At which pressure does the volume per atom of Si5Ge4Sn (R3m) come to 23.0 Å³, within 0.1 Å³? Calculations with LAK, run in VASP, are used to find out. Results can only be obtained for 0, 1, 2 and 4 GPa.

At 0 GPa, the first calculation gives 23.3 Å³. At this stage the result is too high. It is known that pressure lowers the volume per atom, so the search moved to 2 GPa, which gave 22.7 Å³.

A linear estimate from the last two runs puts the target at roughly 1.0 GPa. The closest setting available is 1 GPa, and it gives 23.0 Å³. That is close enough to the target of 23.0 Å³, and the search stops after three runs.